Worked example: the biaxial strain in the (010) plane at which Nb4AsP3 (C2) reaches a given strain normal to the plane

At what biaxial strain in the (010) plane does the strain normal to the plane of Nb4AsP3 (C2) reach -0.94 %, to within 0.20 %? We answer this with calculations using PET-MAD-S 1.6 in UPET. The calculations can be carried out only at the following settings: -2, -1, +1 and +2 %.

At -2 % the calculation gives 1.95 %. It is known that a crystal that is stretched in a plane usually gets thinner across it. With the present result too high, that points us towards +1 %, and the calculation there gives -1.02 %. This lies within the tolerance, so we are finished after two runs. To hit -0.94 % exactly, interpolation between the runs points to a setting of about +0.92 %.